The task is to find, among 9 crystals of space group Cm, one whose minimum direct gap equals 1.175 eV within 0.070 eV. Calculations with r2SCAN in the unnamed code are done one candidate at a time. The structures used here come from an earlier relaxation with PBEsol.

The mean atomic mass requires no new calculation. The table shows it for every candidate.

| candidate | mean atomic mass (u) |
|---|---|
| Si7Ge5 | 46.65 |
| AlGa4SbAs4 | 72.73 |
| Y3ScGa2N6 | 44.60 |
| Ga3InP4 | 55.99 |
| In4Te3O3 | 89.01 |
| Ga3InAs4 | 77.96 |
| Ga3InN4 | 47.50 |
| Sc2AlGaO6 | 28.26 |
| Ga2In2AsP3 | 67.12 |

We draw on earlier results for crystals of space group Cm. In these, a higher mean atomic mass usually comes with a smaller minimum direct gap. The search is guided accordingly. First, Ga3InN4 is calculated. Its minimum direct gap is 1.411 eV. Too high. We move to a higher mean atomic mass and select Ga3InP4, with 55.99 u. There the value is 1.471 eV. This result for Ga3InP4 runs against the rule of thumb. Other factors besides the mean atomic mass play a part. The search proceeds. A higher mean atomic mass should lower the result, so we calculate Ga2In2AsP3, with 67.12 u, and find 1.128 eV. This is the crystal we were looking for.